For K3Bi (Fm-3m), which strain along [110] under uniaxial stress gives a volume per atom of 39.43 Å³ within 0.02 Å³? Calculations with PBEsol in VASP decide. Runs can be made only at -1, 0, +1 and +2 %.

First result, at 0 %, is 39.09 Å³.

Result so far: too low. Known relation: stretching a crystal usually gives it more volume. Next setting accordingly: +2 %. Value: 39.42 Å³.

The result lies within the tolerance around the target 39.43 Å³. The search stops after two runs.